The task is to identify which of 11 films that contain scandium has a surface energy of 1.068 J/m², within 0.080 J/m². The surface energy is calculated with LDA in GPAW 26.7.0, one candidate at a time. For each candidate, the mean nearest-neighbour distance is available from earlier calculations. The values are as follows.

| candidate | crystal structure | film | mean nearest-neighbour distance (Å) |
|---|---|---|---|
| KScO2(11-20) | R-3m | 4.8 Å | 2.172 |
| ScSb(110) | rock salt | 10.2 Å | 2.827 |
| Sc3AlIn2N6(100) | C2/m | 14.1 Å | 2.107 |
| ScCoSi(010) | Pnma | 3.9 Å | 2.265 |
| Sc2InN3(110) | I4/mmm | 4.5 Å | 2.133 |
| ScRuGe(10-10) | P-62m | 5.9 Å | 2.521 |
| ScIn3Te4(100) | I-42m | 12.4 Å | 2.919 |
| ScCoTeSe(11-20) | P3m1 | 5.5 Å | 2.407 |
| ScZr2C3(001) | I4/mmm | 6.9 Å | 2.247 |
| Sc2GeTe3Se(010) | Imm2 | 8.6 Å | 2.670 |
| Sc2GeTe2Se2(100) | Imm2 | 5.6 Å | 2.585 |

The choice of candidates is guided by earlier results for films that contain scandium, in which a larger mean nearest-neighbour distance mostly accompanies a lower surface energy. The first candidate is Sc2InN3(110), with a calculated surface energy of 1.250 J/m². Since the result is too high, the search moves to a larger mean nearest-neighbour distance. The candidate ScZr2C3(001), whose mean nearest-neighbour distance is 2.247 Å, gives 1.965 J/m². For ScZr2C3(001) the result departs from the target rather than approaching it. The mean nearest-neighbour distance therefore cannot be the sole guide, and further candidates are examined. Since the result is too high, the search moves to a larger mean nearest-neighbour distance. The candidate Sc2GeTe2Se2(100), whose mean nearest-neighbour distance is 2.585 Å, gives 0.295 J/m². A linear estimate from the two latest results gives a mean nearest-neighbour distance of approximately 2.429 Å. Of the candidates not yet calculated, ScCoTeSe(11-20) lies nearest at 2.407 Å, and it yields 1.064 J/m². The search among the crystals is therefore complete, with this crystal meeting the target of 1.068 J/m².